For ZrTi3O8 (P-4m2), the lattice parameter c depends on the pressure. This search finds the pressure that gives a lattice parameter c of 9.61 Å, within 0.02 Å. The calculations are done with rigid-ion Morse in LAMMPS. The available settings are limited to 0, 4, 8, 12 and 16 GPa.

The search starts at 0 GPa. The result is 9.70 Å.

The current value is too high. It is known that pressure usually shortens the lattice parameters. The search therefore moves to 4 GPa, which gives 9.60 Å.

This value lies within the tolerance. The search is complete after two runs.

From the runs, the setting for exactly 9.61 Å is estimated at about 3.60 GPa by interpolation.